Which of 11 crystals that contain indium has a volume per atom of 27.40 Å³, within 0.60 Å³? Runs with SCAN in VASP test one candidate at a time. Known mean atomic mass of the candidates:

```
candidate        structure  mean atomic mass (u)
GaInN2                R-3m                 53.14
AlGaIn2P4            P-4m2                 56.28
InN              rock salt                 64.41
InBN2                  R3m                 38.41
AlGa2In2P5             R3m                 55.09
Al2GaIn5Sb2P6           Pm                 70.45
Sc3InN4              P-43m                 38.21
InP            zinc blende                 72.90
InPt3           Cu3Au type                175.01
In2S3                 Imm2                 65.16
SrMg2InSn             I4mm                 73.95
```

For crystals that contain indium, earlier results link mean atomic mass and volume per atom. A higher mean atomic mass mostly comes with a larger volume per atom. The choice below follows this.

Run 1 is for Sc3InN4. It gives 14.70 Å³.

This is too low. The next choice is InP, whose mean atomic mass is higher, at 72.90 u. It gives 25.49 Å³.

A linear estimate places the target near a mean atomic mass of 79.04 u. The next candidate is SrMg2InSn (73.95 u), the closest of those remaining, with a result of 27.51 Å³.

It matches 27.40 Å³ within the tolerance. The search ends with this crystal.